**Adjustment of strain along [010] under uniaxial stress to reach the required transverse strain of CuAu2Sn3 (C2/m)**

The task was to find the strain along [010] under uniaxial stress at which the transverse strain of CuAu2Sn3 (C2/m) reached −0.440 %, within 0.080 %. This was determined with PBE calculations in SIESTA 5.4.2. The calculations could be set up at -2, -1, +1 and +2 % and at no other settings.

The starting point was +2 %. The result was −0.794 %. The last result was too low. The next setting, +1 %, was chosen on the side indicated by the fact that a crystal that is stretched in one direction usually shrinks across it. It gave −0.408 %. This satisfied the target value, −0.440 %, within the tolerance. The search was stopped after two runs. Interpolation between the runs placed the exact value of −0.440 % at about +1.08 %.